PtSi (Pnma): density against pressure

Calculations with r2SCAN in VASP 6.6.1 are used to find a suitable pressure for PtSi (Pnma). The target is a density of 13.0 g/cm³. The tolerance is 0.1 g/cm³. Calculations are restricted to the settings 0, 4, 8 and 12 GPa.

At 0 GPa, the first run gives 12.3 g/cm³. The value so far is too low. Since pressure raises the density, the next setting is taken from the side this points to. That setting is 8 GPa. It gives 12.7 g/cm³. Fitting a straight line to the last two runs gives an estimate of 14.0 GPa. The run is made at 12 GPa, the nearest available setting. The result is 13.0 g/cm³. This value lies within the tolerance. The search is complete after three runs.